Objective: find the share of N replaced by As at which the volume per atom of GaBN2 (P3m1) reaches 18.0 Å³ within 0.5 Å³. Each run is a PBEsol calculation in VASP. Runs are available only at the following settings: 0, 33.3, 50, 83.3 and 100 %.

Run 1, at 33.3 %: 11.1 Å³. Since the value falls short of the target and a single point gives no slope, a run at 0 % follows. Result: 8.6 Å³. The value moved away from the target, so the setting is changed to the other side, 83.3 %. Result: 15.9 Å³. Direction correct, step insufficient. Next run at 100 %: 17.9 Å³. The result agrees with the target of 18.0 Å³ within the tolerance. The search is complete after four runs.